# Tuning the minimum direct gap of La2Ti3ZnO10 (I-4m2) by biaxial strain in the (001) plane

At which biaxial strain in the (001) plane does La2Ti3ZnO10 (I-4m2) have a minimum direct gap of 2.90 eV? Tolerance 0.01 eV. Runs use LAK in VASP 6.6.1. Geometry came from an earlier relaxation with PBE, not with the method used here. The available settings are -0.5, 0, +0.5 and +1 %. Nothing in between can be run.

Started at 0 %. Result: 2.97 eV.

Too high. One run does not show which way to go. Second run at +1 %: 2.90 eV. The result is within the tolerance. The search is finished after two runs.